### The band gap of ZrHfGe2O8 (I-4) as a function of pressure

Problem: determine the pressure that gives ZrHfGe2O8 (I-4) a band gap of 4.31 eV ± 0.01 eV. Method: MS2, as run in VASP. The structures used here come from an earlier relaxation with PBE. Calculations are available only at the following settings: 0, 2.5, 5 and 10 GPa.

At 0 GPa, the starting point, the result is 4.19 eV. Since the first run sat at the end of the available range and fell short of the target, the remaining candidates all lie on one side. 2.5 GPa is taken next and yields 4.25 eV. From a linear estimate based on the last two runs, the target should be reached at roughly 5.0 GPa. The nearest available setting is 5 GPa, so the next run is made there. It gives 4.31 eV. This is within the tolerance, so the search ends.

The table that follows summarizes every run above, ordered as performed.

```
pressure (GPa)	band gap (eV)
0	4.19
2.5	4.25
5	4.31
```